# A target band gap among crystals of three elements

We search 9 crystals of three elements for a band gap of 4.58 eV, within 0.07 eV, calculating one candidate after another with PBE0@PBE as implemented in GPAW 26.7.0. The geometries were taken from an earlier relaxation carried out with PBE. We already know the mean atomic mass of each candidate, collected in the table below.

<table>
<tr><th>candidate</th><th>structure</th><th>mean atomic mass (u)</th></tr>
<tr><td>AlB2N3</td><td>I-4m2</td><td>15.10</td></tr>
<tr><td>TaNbO5</td><td>C2/m</td><td>50.55</td></tr>
<tr><td>CdSeO4</td><td>Pmn2_1</td><td>42.56</td></tr>
<tr><td>KIO4</td><td>I4_1/a</td><td>38.33</td></tr>
<tr><td>Al2InSb3</td><td>P3m1</td><td>89.01</td></tr>
<tr><td>YAlO3</td><td>Imma</td><td>32.78</td></tr>
<tr><td>NaNbO3</td><td>R3c</td><td>32.78</td></tr>
<tr><td>HfGeO4</td><td>Cmmm</td><td>52.52</td></tr>
<tr><td>LiPS3</td><td>C2/m</td><td>26.82</td></tr>
</table>

Looking at earlier results for crystals of three elements, a higher mean atomic mass usually comes with a smaller band gap. The search makes use of this.

1. The first candidate is Al2InSb3, with a band gap of 1.73 eV.
2. The last result is too low, which points to a crystal with a lower mean atomic mass. For HfGeO4, with 52.52 u, we get 3.97 eV.
3. A linear estimate through the two most recent results gives a mean atomic mass of about 42.58 u. Of the candidates still available, CdSeO4 lies nearest at 42.56 u, and its result is 4.55 eV.

It therefore matches the target of 4.58 eV, and the search is complete.